Which pressure gives V2Sb2P3Cl3 (Pmm2) a mean nearest-neighbour distance of 2.392 Å? The tolerance is 0.001 Å. Runs with AM05 in SIESTA settle this. Each run must use one of the settings 0, 0.5, 1, 1.5 and 2 GPa.

A first calculation at 2 GPa yields 2.371 Å.

The value so far is too low. It is known that pressure usually brings the atoms closer together. The next setting is chosen on the side this points to. That setting is 1.5 GPa. It gives 2.377 Å.

The direction was right, the step too short. A run at 0.5 GPa goes further. The result is 2.387 Å.

By a linear estimate, the target lies near 0.00 GPa. The next run uses 0 GPa, which is nearest. It gives 2.392 Å.

The result matches the target of 2.392 Å within the tolerance. The search stops after four runs.